## Matching a set maximum zone-centre phonon frequency without LO shift: survey of crystals that contain tin

This memo sets out a search among 13 crystals that contain tin for a maximum zone-centre phonon frequency without LO shift of 568.50 cm⁻¹ within 10.00 cm⁻¹, calculating one candidate at a time with LDA in CP2K. The bulk modulus of each candidate is known from earlier calculations and is listed below.

| candidate | structure | bulk modulus (GPa) |
|---|---|---|
| SnS2 | CdI2 type | 42.44 |
| RbSnAs | P6_3mc | 30.98 |
| Ge2Sn2TeSe3 | P4/mmm | 60.69 |
| Ni3Sn2Sb2 | C2/m | 120.19 |
| SnC | zinc blende | 145.10 |
| GeSn6C | Pm | 55.01 |
| CsSnAs | P6_3mc | 31.05 |
| Ge2SnS3 | Cm | 49.22 |
| GeSnS2 | Pm | 47.04 |
| SnSeS | P3m1 | 39.92 |
| SiSnPb | C2/m | 46.25 |
| Si3SnC4 | P-43m | 205.13 |
| Si4GeSn3 | P2 | 69.28 |

In crystals that contain tin, earlier calculations show the maximum zone-centre phonon frequency without LO shift tending to be higher when the bulk modulus is higher. Candidates are chosen with this in mind.

SnS2 was calculated first and gives 337.69 cm⁻¹. This is below the target, so a crystal with a higher bulk modulus was chosen next: Ni3Sn2Sb2, whose bulk modulus is 120.19 GPa. It gives 243.33 cm⁻¹. Ni3Sn2Sb2 went the wrong way, against the expected trend. Evidently the bulk modulus does not decide the matter alone. Next comes Si3SnC4, chosen for its higher bulk modulus of 205.13 GPa because the last result was too low, and it yields 800.71 cm⁻¹. The value exceeds the target. We therefore moved to SnC, whose bulk modulus is lower at 145.10 GPa, and obtained 572.63 cm⁻¹. That matches the target of 568.50 cm⁻¹, so this is the crystal being looked for.